**Screening crystals of three elements for a target longitudinal speed of sound**

Which of 10 crystals of three elements has a longitudinal speed of sound of 4.811 km/s, within 0.100 km/s? I calculate the longitudinal speed of sound with PET-OMat-S in UPET 0.3.1, one candidate at a time. I list below the known mean nearest-neighbour distance of the candidates, as obtained in earlier calculations.

```
candidate         mean nearest-neighbour distance (Å)
TiTaRu2 (P2/m)                                   2.66
Li2GaNi3 (R-3m)                                  2.53
Si7Ge4C3 (R3m)                                   2.11
Ni2PtRu (R-3m)                                   2.57
Y2InN3 (C2/m)                                    2.41
AlGa4P5 (R3m)                                    2.38
Fe2CoPd (I4/mmm)                                 2.59
Ga3AlN4 (P-43m)                                  1.93
ZrV3Si4 (Pm)                                     2.47
FeCoPd2 (P4/mmm)                                 2.67
```

In earlier results for crystals of three elements, the longitudinal speed of sound mostly went down when the mean nearest-neighbour distance went up. This guides the search.

First I calculate Li2GaNi3 and get 5.394 km/s. Above the target. A crystal with a larger mean nearest-neighbour distance comes next, TiTaRu2 with 2.66 Å, giving 4.857 km/s. That matches the target of 4.811 km/s within the tolerance, and I stop after two runs.